Finding the share of Ag replaced by Ni that gives Al3Ag2 (P-3m1) a target lattice parameter c

The target here is a lattice parameter c of 5.11 Å for Al3Ag2 (P-3m1), accepted within 0.03 Å. Runs at different values of the share of Ag replaced by Ni are calculated with PBE in VASP until one meets it. Only the settings 0, 25, 50, 75 and 100 % can be computed.

At 75 %, the first calculation gives 5.03 Å. That is lower than needed. To find out which way to go, a second run is made at 25 %, with the result 5.25 Å. A straight line through the last two runs reaches the target at about 57 %. The nearest available setting is 50 %, which gives 5.13 Å. The search is complete after three runs, because this value is within the tolerance.